Sought: a crystal among 12 films that contain indium whose surface energy is 1.4 J/m², within 0.1 J/m². The surface energy is obtained with SevenNet-l3i5 in SevenNet 0.13.0, for one candidate at a time.

The mean nearest-neighbour distance of each candidate, known from earlier calculations, is listed in the following table.

| candidate | crystal structure | film | mean nearest-neighbour distance (Å) |
|---|---|---|---|
| Ga3InAs2P2(010) | Cm | 6.0 Å | 2.41 |
| In4P3N(11-20) | R3m | 8.1 Å | 2.38 |
| Al2GaInN4(11-20) | P3m1 | 4.9 Å | 1.89 |
| Sc5InN6(100) | C2/m | 14.4 Å | 2.19 |
| InBiO3(100) | Pnma | 6.1 Å | 2.14 |
| Zr2InC(11-20) | P6_3/mmc | 6.7 Å | 2.38 |
| GaIn2SbAs2(11-20) | P3m1 | 8.8 Å | 2.60 |
| Ga3In2As5(11-20) | R3m | 4.2 Å | 2.47 |
| AlIn2N3(100) | Cmc2_1 | 5.1 Å | 1.98 |
| InNi2Bi(100) | Pmn2_1 | 6.0 Å | 2.58 |
| In2AsP(11-20) | R3m | 4.2 Å | 2.57 |
| ScInCdO4(11-20) | R3m | 7.0 Å | 2.09 |

Among films that contain indium, a larger mean nearest-neighbour distance has mostly been found together with a lower surface energy in earlier results, and the selection was guided accordingly. The search begins with ScInCdO4(11-20), which gives 0.9 J/m². A crystal with a smaller mean nearest-neighbour distance is required, as the last value is too low. Al2GaInN4(11-20), whose mean nearest-neighbour distance is 1.89 Å, yields 1.6 J/m². A straight line through the last two results puts the target at a mean nearest-neighbour distance of about 1.95 Å. Of the remaining candidates, AlIn2N3(100) comes closest with 1.98 Å, and it gives 1.3 J/m². The target of 1.4 J/m² is matched within the tolerance by this crystal, and the search was closed after three runs.